Which of the 11 crystals of four elements has a bulk modulus of 63.2 GPa? A result within 4.0 GPa is accepted, and the bulk modulus is obtained for each candidate separately from PBE calculations in VASP.

For each candidate, the formation energy has been calculated previously. These values are collected in the table.

```
candidate    structure  formation energy (eV/atom)
NaLiSiH6         F-43m                     −0.0823
LiNiIO6           P312                     −0.7545
Ba2BiSbO6        Fm-3m                     −2.0274
LaYGa2O6         P-3m1                     −2.6541
Al6Cd4SO12       I-43m                     −2.3422
CaTiSO2         P4/mmm                     −2.4652
BeCd2Te2Se        P3m1                     −0.4389
GaIn2As2N        I-4m2                     −0.0302
GaIn3Sb2As2      P-4m2                     −0.1759
YScInN3          P-3m1                     −1.0761
LiMgCdPd         F-43m                     −0.4586
```

Among crystals of four elements, a higher formation energy has mostly been found to go with a lower bulk modulus. The choice of candidates is guided accordingly.

For GaIn3Sb2As2, taken first, the bulk modulus comes out as 44.1 GPa.

As the result is too low, LiNiIO6 is taken next, its formation energy of −0.7545 eV/atom being lower. The calculation gives 65.3 GPa.

Since the target of 63.2 GPa is met within the tolerance, this crystal is taken as the answer.